## Tuning the density of SnSiO4 (Cmmm) by changing the biaxial strain in the (001) plane

For SnSiO4 (Cmmm), we looked for the biaxial strain in the (001) plane at which the density was 5.79 g/cm³, give or take 0.01 g/cm³. We ran LDA in SIESTA at one setting after another. We restricted ourselves to 0, +0.8, +1.6 and +2.4 %, because no calculations could be carried out at any other setting.

At 0 %, the first calculation gave 5.92 g/cm³. We were too high at this stage. Since stretching a crystal usually lowers its density, we moved to +1.6 %, on the side that should correct this. That run gave 5.79 g/cm³. This was within the tolerance, so the search stopped here.